Looking for a volume per atom of 14.281 Å³ within 0.300 Å³ among 11 crystals that contain scandium, calculating one candidate at a time with PBE in VASP. For guidance, the mean atomic mass of each candidate, already known:

| candidate | structure | mean atomic mass (u) |
|---|---|---|
| YScAl2N4 | Pmm2 | 30 |
| ScV5Ge5 | C2/m | 60 |
| ScGa3B4O12 | R32 | 24 |
| Li4Sc5Cr2 | Pbam | 32 |
| Ca3Sc2Ni13 | R-3m | 54 |
| ScV2IN2 | P-6m2 | 50 |
| LiScCoH5 | P4/nmm | 14 |
| ScGaO3 | R32 | 33 |
| ScNbO4 | Pmc2_1 | 34 |
| Sc3InN4 | Pmm2 | 38 |
| Sc2CrAsP | Pnma | 50 |

Earlier results for crystals that contain scandium show that those with a higher mean atomic mass mostly have a larger volume per atom, which helps pick the next candidate.

1. Run 1 is ScGaO3, and the volume per atom comes out as 11.060 Å³.
2. Too low, so we chose ScV2IN2, with a higher mean atomic mass of 50 u. It gives 14.184 Å³.

So this crystal is the one the search was after. Done after two runs.